The goal is a mean nearest-neighbour distance of 2.5589 Å for ZnCdTeSe (P3m1), with a tolerance of 0.0020 Å. We vary the biaxial strain in the (10-10) plane and calculate each case with Stillinger-Weber in LAMMPS 22 Jul 2025. Not every setting can be computed. The runs are limited to -1.5, 0, +1.5 and +3 %.

The search begins at 0 %, and this run gives 2.5470 Å.

Here the result is too low. Since stretching a crystal usually moves its atoms apart, we can tell where to look rather than guess. The next run uses +1.5 %, and it yields 2.5576 Å.

This meets the target of 2.5589 Å within the tolerance. The search took two runs.